### Locating a crystal with a given band gap among crystals of two elements

Among 11 crystals of two elements, we look for one with a band gap of 0.6 eV, within 0.1 eV. Each candidate is calculated in turn, using MGGAC in VASP 6.6.1. Structural relaxation was carried out earlier with r2SCAN+rVV10 and not repeated for these calculations. The candidates and their known mean atomic masses are as follows.

\begin{tabular}{lr}
\hline
candidate & mean atomic mass (u) \\
\hline
PbO (Pbcm) & 111.60 \\
SnO (Pbcm) & 67.35 \\
Te2C (Pa-3) & 89.07 \\
CS2 (rutile) & 25.38 \\
SnS2 (P6\_3mc) & 60.94 \\
MgSi2 (rutile) & 26.82 \\
SnTe (Pnma) & 123.16 \\
BN (P6\_3/mmc) & 12.41 \\
CS2 (Pa-3) & 25.38 \\
PbS2 (P6\_3mc) & 90.44 \\
Se2C (Pa-3) & 56.65 \\
\hline
\end{tabular}

We choose with a rule drawn from earlier results for crystals of two elements: a higher mean atomic mass mostly means a smaller band gap.

The search begins with CS2 (Pa-3), which gives 3.7 eV. That is too high, so next we take a crystal with a higher mean atomic mass: PbS2, whose mean atomic mass is 90.44 u. It gives 0.7 eV. This result is within the tolerance of the target value, so the search stops, having needed two runs.